**Screening crystals of space group F-43m for a given maximum zone-centre phonon frequency without LO shift**

Question: which of 9 crystals of space group F-43m reaches a maximum zone-centre phonon frequency without LO shift of 264.5 cm⁻¹, within 10.0 cm⁻¹? Candidates are taken one by one and calculated with PET-OMat-S in UPET. The table below collects the mean nearest-neighbour distance for every candidate, as found in earlier calculations.

\begin{tabular}{lr}
\hline
candidate & mean nearest-neighbour distance (Å) \\
\hline
HfCo4Mo & 2.515 \\
LiMgPdSn & 2.818 \\
LiMgHgPd & 2.827 \\
YHfFe4 & 2.643 \\
AlFeNiPt & 2.582 \\
MnZnBe4 & 2.271 \\
AlNiCuAg & 2.602 \\
MnInNiIr & 2.690 \\
MgSc4NiO8 & 2.070 \\
\hline
\end{tabular}

In previous results for crystals of space group F-43m, the maximum zone-centre phonon frequency without LO shift is mostly lower when the mean nearest-neighbour distance is larger. That trend guides which candidate to try. First calculated: AlFeNiPt, giving 284.7 cm⁻¹. Above the target. Next is AlNiCuAg, with a mean nearest-neighbour distance of 2.602 Å, which is larger. The calculation gives 264.0 cm⁻¹. The result is within the tolerance. This is the crystal we were searching for.